Searching over pressure for a target minimum direct gap in CdSnO2 (P4mm)

The task is to find the pressure at which CdSnO2 (P4mm) has a minimum direct gap of 1.348 eV. A result within 0.007 eV counts. We use r2SCAN+rVV10 in VASP. Our choice is limited to 0, 1.5, 3 and 4.5 GPa. Any other setting is outside what we can compute.

Our starting point is 0 GPa. There the value is 1.207 eV. We started at the extreme setting. The value was too low. So we can only move in one direction, and 1.5 GPa comes next. It gives 1.255 eV. Fit a straight line to the last two points. The target falls at roughly 4.4 GPa. So we run at 4.5 GPa, the nearest setting. We get 1.346 eV. This is within the tolerance, and the search ends. In total we made three runs.